Target: effective electron mass of NaAuC2N2 (R-3) equal to 0.10 mₑ within 0.01 mₑ, varying pressure. Method optB88-vdW, code VASP 6.6.1. Before these calculations, all crystal structures were relaxed with r2SCAN. There are no runs outside 0, 2.5, 5 and 7.5 GPa, so intermediate settings cannot be checked.

At 0 GPa the result is 0.24 mₑ. Result of the first run is too high, and it was taken at the outermost setting. The search therefore continues on the only side left, with 5 GPa, giving 0.10 mₑ. The target was 0.10 mₑ, and this result is within the tolerance, which ends the search.